## Search over biaxial strain in the (001) plane for the target volume per atom of Cs2TeCl6 (Fm-3m)

At which biaxial strain in the (001) plane does the volume per atom of Cs2TeCl6 (Fm-3m) come to 32.18 Å³, within 0.05 Å³? Calculations with PBEsol in VASP answer this. Only the settings -1, 0, +1 and +2 % can be run.

The first run, at 0 %, gives 31.47 Å³. Status: too low. Because stretching a crystal usually gives it more volume, the search moves to +2 %, which yields 32.16 Å³. This is within tolerance of the target, and the search ends.